This section locates the strain along [001] under uniaxial stress at which the calculated band gap of Ga2In4As3P3 (Cm) equals 0.55 eV, within 0.01 eV. All runs use r2SCAN in VASP. No setting other than -2, -1, 0, +1 and +2 % can be sampled.

We start at 0 % and obtain 0.65 eV.

This is too high, and one run does not show which direction lowers it. A second run at +2 % gives 0.55 eV.

This lies within the tolerance, and the search ends after two runs.